At which biaxial strain in the (001) plane does the density of Co3NiSi8 (Cmmm) reach 5.068 g/cm³, within 0.010 g/cm³? Calculations with PBEsol in VASP are used to find it. The available settings are -4.5, -3, -1.5 and 0 %, and runs at any other setting are not possible.

A first calculation at -4.5 % yields 5.359 g/cm³.

Stretching a crystal usually lowers its density. With the value too high, -3 % is the next setting, and it yields 5.255 g/cm³.

A linear estimate from the last two runs puts the target near -0.3 %. The next run is at 0 %, the closest setting available, and gives 5.068 g/cm³.

This matches the target within tolerance. Three runs in total.